## Si7SnC8 (Pm): adjusting biaxial strain in the (001) plane to reach a prescribed strain normal to the plane

The aim is to find the biaxial strain in the (001) plane at which the strain normal to the plane of Si7SnC8 (Pm) reaches 0.370 %, within 0.030 %. This is determined by a series of PBE calculations in VASP. Calculations are available only at the following settings: -1.5, -0.75, +0.75 and +1.5 %.

Starting at +1.5 %, one obtains -0.329 %. So far the value is too low. It is known that a crystal that is stretched in a plane usually gets thinner across it. The search therefore moves to -0.75 %, and the result is 0.175 %. A straight line through the last two results reaches the target at about -1.62 %. The nearest available setting, -1.5 %, gives 0.356 %. This agrees with the target of 0.370 % within the tolerance, and the search ends after three runs.